Which of 10 crystals of four elements has an effective electron mass of 0.58 mₑ, within 0.02 mₑ? To answer this, the effective electron mass was calculated one candidate at a time using mBJ in VASP 6.6.1. All calculations were done on structures that had previously been relaxed with r2SCAN. The table below gives the band gap for each candidate, taken from earlier calculations.

\begin{tabular}{lrr}
\hline
candidate & structure & band gap (eV) \\
\hline
Y2ScIn5N8 & Pm & 1.833 \\
LiAlC2O6 & R-3 & 7.069 \\
Al3Ga3SbAs5 & Cm & 1.310 \\
HfSiSn2O8 & Pmmm & 3.201 \\
BaHf2SnO6 & P4/mmm & 3.928 \\
Y2GaIn3N6 & Cm & 1.943 \\
Sr3Zr2HfO9 & P4/mmm & 4.425 \\
ScTaPb2O6 & C2/m & 3.434 \\
Ag2GePbSe4 & Ama2 & 1.393 \\
BaHfGa2O6 & P4/mmm & 3.030 \\
\hline
\end{tabular}

Earlier results for crystals of four elements show that those with a larger band gap mostly also have a larger effective electron mass, and this trend was used to guide the choice of candidates.

The search begins with BaHfGa2O6, for which the calculation gives 0.73 mₑ.

Because the last result is too high, Y2ScIn5N8 was taken next, as its band gap of 1.833 eV is smaller, and the calculation gives 0.20 mₑ.

As this is too low, a crystal with a larger band gap was needed, so Y2GaIn3N6 (band gap of 1.943 eV) came next and gave 0.32 mₑ.

Over three runs, no crystal with the desired properties turned up. According to the guiding rule and the values computed along the way, the band gap of the wanted crystal ought to lie between 1.943 eV and 3.030 eV, but none of the remaining candidates does. The nearest value we reached was BaHfGa2O6's, at 0.73 mₑ.